### Locating the biaxial strain in the (001) plane at which MgO2 (Pa-3) reaches a target density

Search over biaxial strain in the (001) plane for MgO2 (Pa-3). Goal: density 3.515 g/cm³ ± 0.010 g/cm³. Each run uses LAK in VASP 6.6.1. Runs are available only at -4.5, -3, -1.5 and 0 %.

Starting at 0 %, the calculation gives 3.299 g/cm³. Stretching a crystal usually lowers its density. With the value too low, the next run uses −1.5 % and gives 3.370 g/cm³.

By a linear estimate the target lies at about −4.6 %. The next run is at the nearest available setting, −4.5 %: 3.511 g/cm³. The target was 3.515 g/cm³. This result is within tolerance, and the search stops here.